To find a crystal among 16 crystals of space group P4/mmm that contain oxygen with a Debye temperature of 508 K (within 8 K), I calculated candidates one at a time using PET-OMat-S in UPET 0.3.1.

Already known for every crystal is the mean atomic mass, given in the table below.

| candidate | mean atomic mass (u) |
|---|---|
| SrCoNO2 | 38.51 |
| K2ZrMoO6 | 36.14 |
| PrMnSO2 | 51.98 |
| TaFePb2O6 | 74.72 |
| CdSnO2 | 65.78 |
| Ba2TaMnO6 | 60.65 |
| NaNbSO2 | 35.99 |
| K2ZrWO6 | 44.93 |
| LaAl2BiO6 | 49.78 |
| SrFe2PbO6 | 50.25 |
| CdCoO2 | 50.84 |
| SrCaO2 | 39.92 |
| CaFe2PbO6 | 45.50 |
| Sr2TaFeO6 | 50.80 |
| La2AlCoO6 | 45.97 |
| BaFe2PbO6 | 55.22 |

For crystals of space group P4/mmm that contain oxygen, earlier results suggest that a higher mean atomic mass usually comes with a lower Debye temperature, so the choice follows that trend.

I began with PrMnSO2 and got a Debye temperature of 415 K. Since the result is below the target, I picked SrCaO2, with a lower mean atomic mass of 39.92 u, and got 508 K. Close enough: this is the crystal that was wanted.